For GeS2 (I-42d), we want to find the biaxial strain in the (110) plane at which the maximum zone-centre phonon frequency without LO shift comes to 415.61 cm⁻¹, within 0.50 cm⁻¹. We answer this with calculations using HSE06 in the unnamed code. We cannot choose any setting we like here. The only ones we can run are -1.2, 0, +1.2 and +2.4 %.

The first run, at 0 %, gives 410.89 cm⁻¹.

So far the value is too low. To learn which way to move, we need a second point, and we take it at +1.2 %. The result is 408.05 cm⁻¹.

If we draw a straight line through the last two results, it meets the target at roughly -2.0 %. We take the closest available setting, -1.2 %, and get 415.62 cm⁻¹.

This is within the tolerance, so we stop. In total the search needed three runs.